# Finding a crystal with a given Young's modulus among crystals of space group Cmmm

Which of 13 crystals of space group Cmmm has a Young's modulus of 154.59 GPa, within 7.00 GPa? We calculate the Young's modulus with PET-OMat-S in UPET, one candidate at a time. From earlier calculations we already know the mean nearest-neighbour distance of every candidate, as the following table shows.

| candidate | mean nearest-neighbour distance (Å) |
|---|---|
| NbFeO4 | 2.01 |
| Re3MoO12 | 1.89 |
| VBrN | 2.12 |
| AlIn3Pd2 | 2.68 |
| FePd3 | 2.74 |
| Fe3Co2Ni | 2.46 |
| Ba2Pd5Pt5 | 2.80 |
| ScZr2InN4 | 2.29 |
| Mn2Fe2N | 1.90 |
| Al3CuRu2 | 2.56 |
| Ti3TaO8 | 1.99 |
| HfTi2CrN4 | 2.13 |
| ZrHfTi2N2 | 2.15 |

Earlier results for crystals of space group Cmmm show that those with a larger mean nearest-neighbour distance mostly have a lower Young's modulus, and we use this to guide the choice.

The first candidate is Re3MoO12, and its Young's modulus comes out as 317.27 GPa.

The result lies above the target, so we pick Al3CuRu2, whose mean nearest-neighbour distance of 2.56 Å is larger. Its result is 245.45 GPa.

Because the last result is too high, the next choice is Ba2Pd5Pt5, a crystal with a larger mean nearest-neighbour distance (2.80 Å). It gives 138.21 GPa.

A linear estimate from the last two results places the target near a mean nearest-neighbour distance of 2.76 Å. The nearest remaining candidate is FePd3 (2.74 Å), which yields 154.74 GPa.

With this result inside the tolerance, the search stops here, after four runs.